The question is at which biaxial strain in the (100) plane the density of ZrCu (Cmcm) reaches 7.679 g/cm³, within 0.020 g/cm³. I answer it with PBEsol calculations in GPAW. The set of settings I can compute is fixed to -3, -1.5, 0, +1.5 and +3 %, and no other setting can be checked.

The first run, at 0 %, gives 7.597 g/cm³.

The result so far is too low. Since stretching a crystal usually lowers its density, I move to -1.5 %, which gives 7.678 g/cm³.

This is within the tolerance, so I stop here.